Finding the biaxial strain in the (0001) plane that gives K4BrCl3 (R-3m) the wanted mean nearest-neighbour distance

For K4BrCl3 (R-3m), I'm looking for the biaxial strain in the (0001) plane that gives a mean nearest-neighbour distance of 3.167 Å ± 0.002 Å, using PBEsol in the unnamed code. For this check, the available settings are 0, +1, +2 and +3 %, so the answer has to come from one of those.

The first calculation, at 0 %, gives 3.147 Å. Stretching a crystal usually moves its atoms apart. Given that the value is too low, +1 % is the sensible next setting, and it gives 3.157 Å.

A straight line through the last two runs reaches the target at about +2.0 %. The nearest available setting is +2 %, which gives 3.167 Å. This one is inside the tolerance, and the search ends with three runs.

Here are all the runs described above, in the order they were made.

```
strain (%)  mean nearest-neighbour distance (Å)
0                                         3.147
1                                         3.157
2                                         3.167
```